### Biaxial strain in the (010) plane required for a given density in Mn5Ir2Mo (Amm2)

Target: density of Mn5Ir2Mo (Amm2) equal to 12.07 g/cm³, within 0.03 g/cm³. The biaxial strain in the (010) plane needed is found from MACE-MPA-0 calculations in MACE. Runs are possible only at the following settings: -1.6, -0.8, 0, +0.8 and +1.6 %.

The search begins at 0 %, which gives 12.30 g/cm³. The value so far is too high. Since stretching a crystal usually lowers its density, the next setting was taken on the side this indicates: +1.6 %, which gave 12.02 g/cm³. Since the target falls between the values at 0 % and +1.6 %, a run at +0.8 % follows. Result: 12.16 g/cm³. The search ends without a match. +0.8 % and +1.6 % are adjacent settings whose results bracket the target of 12.07 g/cm³, yet both fall outside the tolerance. +1.6 % comes closest, at 12.02 g/cm³. Linear interpolation between them gives about +1.31 % for the target.

The runs are summarised in the following table, in order of execution.

```
strain (%)  density (g/cm³)
0                     12.30
1.6                   12.02
0.8                   12.16
```